We have 11 crystals that contain oxygen and want the one whose shear modulus is 58 GPa, give or take 3 GPa. Each candidate is calculated separately with PBE in CP2K 2026.2.

From earlier calculations we already know the formation energy of each candidate:

```
candidate  structure  formation energy (eV/atom)
Al2O3            R-3                     -2.9274
ZrTiPb2O6     P4/mmm                     -2.3568
Ba2TiTaO6      Fm-3m                     -3.0703
Ba2TiPbO6      Fm-3m                     -2.3810
ZnO        rock salt                     -1.2766
Y2Te2O         P-6m2                     -1.9014
Li3AuO         Pm-3m                     -1.1979
ZrGeO4          Cmmm                     -2.3621
ScInO3           R3c                     -2.5000
HfNbPb2O6     P4/mmm                     -2.2743
SiGeSn2O8       Immm                     -1.6160
```

What helps in picking candidates is that, for crystals that contain oxygen, earlier results mostly pair a higher formation energy with a lower shear modulus.

First up is ScInO3, with a shear modulus of 67 GPa. We are above the target, so I chose ZrTiPb2O6, which has a higher formation energy (-2.3568 eV/atom). The calculation gives 85 GPa. Contrary to the rule of thumb, ZrTiPb2O6 ends up further from the target, so other things besides the formation energy matter. To bring the value down, the next candidate needs a higher formation energy. That is Y2Te2O, with -1.9014 eV/atom, which gives 21 GPa. Fitting a straight line to the last two results gives a formation energy of about -2.1647 eV/atom. The remaining candidate closest to that is HfNbPb2O6 (-2.2743 eV/atom), and it comes out at 56 GPa. So this crystal is the one, found after four runs.